Screening crystals of space group R3m that contain cobalt for a target elastic constant C13

To find which of 11 crystals of space group R3m that contain cobalt came to an elastic constant C13 of 16.86 GPa, within 2.00 GPa, candidates were calculated singly in MACE with MACE-MPA-0.

Values of mean nearest-neighbour distance from earlier calculations were available for all candidates and are given below.

| candidate | mean nearest-neighbour distance (Å) |
|---|---|
| ZrCoSi2Ge2 | 2.414 |
| Co2NiRuSi8 | 2.330 |
| Co2Cu4Pt | 2.552 |
| Ti3NbCo8 | 2.495 |
| Co2PdRu2Si10 | 2.371 |
| Li4ZnIn2Co | 2.698 |
| TaCoSi2Ge2 | 2.383 |
| Co3Cu2Pt3 | 2.564 |
| MnFe2Co2NiPdPt | 2.533 |
| Co2NiCu | 2.471 |
| HfCoSi2Ge2 | 2.403 |

For crystals of space group R3m that contain cobalt, earlier results indicated that the elastic constant C13 was mostly lower where the mean nearest-neighbour distance was larger. This rule guided the search. The search began with Co2PdRu2Si10, which gave 151.73 GPa. To bring the value down, Li4ZnIn2Co was calculated next, its mean nearest-neighbour distance being 2.698 Å and thus larger. The result was 15.82 GPa. With this result the crystal sought was found, and no further candidates were calculated.